# A search among crystals that contain sulfur for a given mean nearest-neighbour distance

Among 13 crystals that contain sulfur, a crystal with a mean nearest-neighbour distance of 2.54 Å, within 0.02 Å, is sought. Each candidate is calculated in turn with PBEsol using VASP 6.6.1.

Each candidate is listed below with its mean atomic mass, which is already known.

```
candidate      structure  mean atomic mass (u)
SnPb3TeSe2S         Pmm2                 132.2
Zr2Sn2Te3SeS4         Cm                  84.2
SnSbPS6               R3                  51.5
KInTeS              Pmm2                  78.4
Ga3Te2S            P-3m1                  82.7
GaCdSbS4             I-4                  61.7
TaAu3S4            P-43m                 112.5
TiSO4               Cmmm                  24.0
Cd3HgSeS3             Pm                  89.1
Zn4Be2Te2Se3S         Cm                  67.0
CaMg2S3            P-3m1                  30.8
Y4S3O3              P2/m                  50.0
KPt2S3              R-3m                  87.6
```

As a guide, earlier data on crystals that contain sulfur show that the mean nearest-neighbour distance is mostly larger for those whose mean atomic mass is higher.

1. The first candidate is Zn4Be2Te2Se3S, with a calculated mean nearest-neighbour distance of 2.34 Å.
2. With the result too low, the search turns to a higher mean atomic mass. Cd3HgSeS3, with 89.1 u, gives 2.54 Å.

The search ends here, since this crystal meets the target within the tolerance.